Search for a given minimum direct gap among crystals of four elements

Among 11 crystals of four elements, one with a minimum direct gap of 0.784 eV, within 0.040 eV, was sought. Candidates were calculated one after another with LDA (VWN), using FLEUR. All crystals were taken in structures that had already been relaxed with rev-vdW-DF2.

The following table gives the known mean atomic mass of each candidate.

```
candidate,mean atomic mass (u)
AuBiNCl (R3m),113.85
Mo4Te5SeS2 (Pm),97.07
BePbSeS (P3m1),81.81
GeSb2Te2S2 (R3m),90.78
HfSn2Se3S3 (P3m1),83.22
W3MoSe6S2 (P3m1),98.78
Mo2TeSeS2 (P3m1),77.10
ScGe2SbS5 (P3m1),52.48
InAgBrCl (Amm2),84.51
Pb4TeSe2S (Pm),143.30
Sr2Pb2SO3 (Fmm2),83.71
```

The choice of candidates followed earlier results for crystals of four elements, in which a higher mean atomic mass mostly came with a smaller minimum direct gap. The calculation for W3MoSe6S2, the starting candidate, gave 0.634 eV. Too low. The search moved to a lower mean atomic mass and chose GeSb2Te2S2, at 90.78 u, which gave 0.184 eV. Contrary to the rule of thumb, GeSb2Te2S2 gave a value further from the target. The mean atomic mass alone did not decide the outcome. To raise the value, ScGe2SbS5 was calculated next, its mean atomic mass being 52.48 u and thus lower. The result was 0.793 eV. As this crystal met the target of 0.784 eV, it was taken as the result of the search.